Our goal is a crystal with an effective electron mass of 0.40 mₑ, within 0.03 mₑ, chosen from 11 crystals that contain oxygen. The calculations use PBEsol in GPAW 26.7.0, and we run them for one candidate at a time. The following table gives one value per candidate: its minimum direct gap, as found in earlier calculations.

```
candidate           minimum direct gap (eV)
BaMgZrHfO6 (Pmmm)                       2.1
Ta3NbO10 (Amm2)                         2.7
ScAl2InO6 (R3)                          3.5
KClO4 (I4_1/a)                          5.6
Sc2AlInO6 (R3)                          3.6
NaCNO (R3m)                             4.6
HfTiSnPbO6 (F-43m)                      2.0
TaBi2SbO8 (Cm)                          3.0
ZrTiO4 (Pmn2_1)                         3.4
ZrTiGe2O6 (P4mm)                        2.6
YMgNO (P4/mmm)                          1.0
```

Earlier calculations on crystals that contain oxygen show a trend that guides our choice: crystals of this kind with a larger minimum direct gap mostly have a larger effective electron mass. First we take ZrTiGe2O6, for which the effective electron mass is 0.44 mₑ. The result is above the target. Moving to a smaller minimum direct gap leads to BaMgZrHfO6, whose minimum direct gap is 2.1 eV. The calculation gives 0.38 mₑ. The calculation for BaMgZrHfO6 gives 0.38 mₑ, which is close enough to 0.40 mₑ. We are done after two runs.